**Strain along [111] under uniaxial stress as a control on the uniaxial stress of Mn4N (Pm-3m)**

For Mn4N (Pm-3m), the question is which strain along [111] under uniaxial stress yields a uniaxial stress of 3.29 GPa within 0.60 GPa. Calculations with LDA, carried out in the unnamed code, provide the answer. It should be kept in mind that the calculations were restricted to -1.6, -0.8, +0.8 and +1.6 %.

Starting at −1.6 %, the result is −6.73 GPa.

The current value is too low, and the physics offers a clear guide here: more stretching needs more tensile stress. Following this, the search turns to +0.8 %, where the value is 3.18 GPa. That result is close enough to the target, so no further runs are needed. In total the search took two runs.